**Finding the biaxial strain in the (0001) plane that gives W2MoN3 (P3m1) a chosen strain normal to the plane**

We look for the biaxial strain in the (0001) plane at which the strain normal to the plane of W2MoN3 (P3m1) reaches 0.71 % within 0.10 %, and answer this with PBE calculations in VASP 6.6.1. Only the settings -2, -1, +1 and +2 % are open to calculation.

At +2 %, the first run yields -1.47 %.

The current result is too low. It is known that a crystal that is stretched in a plane usually gets thinner across it. The search accordingly steps to +1 %, where the value becomes -0.71 %.

The last two runs, joined by a straight line, point to about -0.9 %. At -1 %, the nearest available setting, the result is 0.69 %.

The result meets the target within the tolerance, and the search stops after three runs.